The question here is which share of Se replaced by Te brings the density of In4Se3S (Pm) to 5.27 g/cm³, within 0.02 g/cm³. We answer it with MACE-MPA-0+D3(BJ) calculations in MACE. Results can be obtained for 0, 33.3, 66.7 and 100 % and nothing in between.

A first calculation at 66.7 % yields 5.38 g/cm³. That lies above the target. To see which way to go, a second run is made at 33.3 %, and it gives 5.27 g/cm³. With this result inside the tolerance, the search is complete after two runs.